I have 10 crystals that contain selenium to choose from, and I want one with a density of 7.633 g/cm³ within 0.200 g/cm³. I compute the density for one candidate at a time, with rSCAN in VASP. For every candidate I already have the mean atomic mass, given in this table.

| candidate | mean atomic mass (u) |
|---|---|
| Mg4Te2SeS (Pm) | 57.93 |
| GeSe2 (Pbcn) | 76.86 |
| Sn4Pb2Se3S3 (Pm) | 101.86 |
| Pb4Se3S (Pm-3m) | 137.22 |
| Pb5SeS4 (I4/mmm) | 124.32 |
| CaSe (rock salt) | 59.52 |
| MgSe (rock salt) | 51.64 |
| CdPb3Se4 (C2/m) | 131.24 |
| Hg2SeS (P-4m2) | 128.05 |
| MgSe (zinc blende) | 51.64 |

For crystals that contain selenium, the density is mostly higher where the mean atomic mass is higher, according to earlier results. This guided my choice. The first calculation, for GeSe2, gives 5.185 g/cm³. The value is too low. So the next pick is Hg2SeS, whose mean atomic mass is higher, at 128.05 u. It gives 7.626 g/cm³. This is the crystal I was looking for, so the search ends after two runs.